## Finding a target volume per atom among crystals of space group R-3m

Target: a volume per atom of 25.6 Å³ ± 0.8 Å³, among 8 crystals of space group R-3m. Each volume per atom is calculated individually with revPBE in VASP. The mean atomic mass of each candidate is already known:

```
candidate  mean atomic mass (u)
CuAu                      130.3
Bi                        209.0
Te                        127.6
PdPt                      150.8
BiTe                      168.3
CsSe2N                     76.2
Sb                        121.8
B                          10.8
```

For crystals of space group R-3m, earlier results link a higher mean atomic mass to a larger volume per atom in most cases. This trend guides which candidate is tried next.

We start with Te. Its volume per atom comes out as 33.5 Å³. That is too high, so a crystal with a lower mean atomic mass comes next: Sb, with a mean atomic mass of 121.8 u. It gives 32.8 Å³. Above the target, so the search turns to a lower mean atomic mass. CsSe2N, at 76.2 u, yields 25.3 Å³. It is the crystal that was looked for, found after three runs.